### Tuning the mean nearest-neighbour distance of HfSiO4 (I4_1/amd) by thickness of a film with (110) faces

Calculations with r2SCAN in the unnamed code are used to find at which thickness of a film with (110) faces the mean nearest-neighbour distance of HfSiO4 (I4_1/amd) equals 1.7153 Å, within 0.0005 Å. Calculations are available only at 4.7, 7, 9.4 and 11.7 Å.

The calculation at 9.4 Å, the first in the series, gives 1.7111 Å. That is too low. To find out which way the value moves, a second run is made at 7 Å, and it gives 1.7151 Å. The result is within the tolerance, and with that the search is complete after two runs.